**Selecting from crystals that contain barium by Debye temperature**

Using PET-OMat-S+D3(BJ) in UPET, the Debye temperature is calculated candidate by candidate until one of the 15 crystals that contain barium comes within 9.00 K of 143.42 K.

Listed below is the volume per atom of the candidates, as found in earlier calculations.

| candidate | structure | volume per atom (Å³) |
|---|---|---|
| BaHfFe2O6 | R3 | 12.603 |
| BaCa2AsP | P4mm | 35.333 |
| BaCl2 | P-62m | 29.268 |
| KBaI3 | R-3 | 50.696 |
| BaSe3 | Cmcm | 33.039 |
| Ba3SrS6 | Imm2 | 27.367 |
| BaSe3 | C2/m | 28.845 |
| KBaI3 | Pnma | 47.524 |
| BaTe | rock salt | 42.785 |
| BaSe | rock salt | 36.077 |
| BaSe3 | P4/mbm | 26.837 |
| Ba6GeO8 | Fm-3m | 20.615 |
| BaO | rock salt | 21.598 |
| BaSbBr | Fdd2 | 38.153 |
| Ba2PI | R-3m | 39.630 |

Among crystals that contain barium, a larger volume per atom has mostly gone with a lower Debye temperature in earlier results, and the search uses this as a guide.

First in line is BaCa2AsP, with a Debye temperature of 167.36 K.

Too high. The search turns to BaSbBr, whose volume per atom of 38.153 Å³ is larger, and finds 138.99 K.

The target of 143.42 K is met by BaSbBr, at 138.99 K, and the search ends after two runs.